Here the candidates are 12 films with (110) faces that contain tin, and the target is a surface energy of 0.54 J/m² within 0.04 J/m². We compute it with PBEsol in Quantum ESPRESSO 7.5 for one crystal at a time. Before starting, it helps to collect what earlier calculations tell us about the mean nearest-neighbour distance of each candidate:

```
candidate      crystal structure    film  mean nearest-neighbour distance (Å)
SnPbTe2(110)              P4/mmm  12.7 Å                                3.002
MnNi2Sn(110)             Heusler   8.4 Å                                2.504
SnO2(110)                 rutile   6.8 Å                                2.014
SnSe(110)              rock salt  12.6 Å                                2.801
Sn4PbSe5(110)             I4/mmm  12.0 Å                                2.802
AuSn4(110)                  Ccce   8.5 Å                                2.791
ZnSnP2(110)                I-42d   6.0 Å                                2.378
Ni3Sn4(110)                 C2/m  11.4 Å                                2.534
CdSnS2(110)               P4/mmm   8.4 Å                                2.697
SrSnP(110)                P4/nmm   9.2 Å                                2.631
PtSn4(110)                  Ccce   5.6 Å                                2.677
SnP(110)                    I4mm  10.8 Å                                2.623
```

Earlier results for films with (110) faces that contain tin show that those with a larger mean nearest-neighbour distance mostly have a lower surface energy. We use this to decide which candidate to try next. The first candidate is SnO2(110), and its surface energy comes out as 1.03 J/m². That is too high, so the next candidate has a larger mean nearest-neighbour distance: ZnSnP2(110), with 2.378 Å. It gives 0.84 J/m². Fitting a straight line to the last two results points to a mean nearest-neighbour distance of about 2.953 Å. The nearest candidate left is SnPbTe2(110) with 3.002 Å, and we find 0.22 J/m². A straight line through the last two results puts the target at a mean nearest-neighbour distance of about 2.680 Å. Of the crystals left, PtSn4(110) comes nearest (2.677 Å), and it gives 0.67 J/m². From the last two results, a linear estimate gives a mean nearest-neighbour distance of about 2.771 Å. Among the crystals not yet calculated, AuSn4(110) is closest with 2.791 Å. Its result is 0.52 J/m². This crystal matches the target of 0.54 J/m², and the search ends after five runs.